Calculations with HSE06@PBE in GPAW 26.7.0 are used to find out at which biaxial strain in the (11-20) plane the minimum direct gap of Li2TaNbO6 (R3) equals 5.369 eV, to within 0.009 eV. The crystal structures used here were relaxed beforehand with PBEsol. Only the settings 0, +0.75, +1.5 and +2.25 % can be computed.

At 0 %, the first calculation gives 5.507 eV. Because the first run was made at an extreme setting and came out too high, every remaining choice lies on one side of it. The workflow therefore moves to +1.5 %, and this run returns 5.373 eV. This value matches 5.369 eV within the tolerance, which ends the search.